We look for a crystal among 14 crystals that contain zirconium whose band gap is 2.52 eV, to within 0.10 eV. Candidates are calculated one by one with WC in GPAW. All crystal structures were first relaxed with r2SCAN, and the calculations were then done on those structures. The following table lists the known mean atomic mass of each candidate.

```
candidate            mean atomic mass (u)
Zr2SiGeO8 (Cm)                      34.26
ZrGeO4 (P2_1/c)                     37.98
ZrTiPb2O6 (P4mm)                    64.95
ZrHfSi4 (P-1)                       63.68
Zr2TiNbSi8 (Amm2)                   45.66
ZrCu (Cm)                           77.39
Ba3ZrTi2O9 (Pmm2)                   49.53
ZrTiSn2O6 (Pmm2)                    47.25
ZrTiSn2O6 (R3m)                     47.25
ZrTiGe2O6 (P4mm)                    38.03
Zr2AlSi2 (Immm)                     53.12
Zr5CdPb3 (P6_3/mcm)                132.24
ZrRu3N4 (C2/m)                      56.31
ZrHf2TiO8 (Cmmm)                    52.01
```

The choice is guided by what earlier results show for crystals that contain zirconium: where the mean atomic mass is higher, the band gap is mostly smaller.

Starting with ZrTiSn2O6 (Pmm2), we obtain 1.42 eV. Too low. Moving to a lower mean atomic mass, the search takes Zr2SiGeO8, at 34.26 u, which returns 3.42 eV. A straight line through the last two results puts the target at a mean atomic mass of about 40.11 u. Of the remaining candidates, ZrTiGe2O6 comes nearest (38.03 u), and it gives 1.39 eV. The value lies below the target. The next candidate, ZrGeO4, has a lower mean atomic mass of 37.98 u and yields 2.52 eV. The search therefore ends with this crystal.